I looked for one of 11 crystals that contain zinc with a minimum direct gap of 0.272 eV within 0.040 eV, calculating the candidates one by one with PBE in VASP.

Here are the formation energies of the candidates, as known from previous calculations:

| candidate | formation energy (eV/atom) |
|---|---|
| Zn2GeO4 (spinel) | −1.4859 |
| CaZn6CdS8 (P-42m) | −0.8790 |
| ZnPb3Se3S (R3m) | −0.4521 |
| CaZnTe2 (R-3m) | −0.8198 |
| Zn4CdTe4S (Imm2) | −0.5036 |
| Zn3Ge3P4Cl4 (Imm2) | −0.1812 |
| Mg2ZnCdO4 (P4/mmm) | −1.8281 |
| ZnIn4CdO8 (F-43m) | −1.4768 |
| Ca8ZnSnO10 (R-3m) | −2.5680 |
| ZnCd2SeS2 (Imm2) | −0.6561 |
| Zn5CdSe2S4 (P3m1) | −0.7265 |

Earlier results for crystals that contain zinc show that those with a higher formation energy mostly have a smaller minimum direct gap, and I used that to guide the choice. For Ca8ZnSnO10, the first candidate, the minimum direct gap came out as 1.755 eV. With the result too high, I turned to Zn4CdTe4S, which has a higher formation energy (−0.5036 eV/atom), and obtained 0.882 eV. Too high, so I moved to a crystal with a higher formation energy, namely Zn3Ge3P4Cl4 (−0.1812 eV/atom), which gave 0.275 eV. So this is the crystal in question, and the search ended after three runs.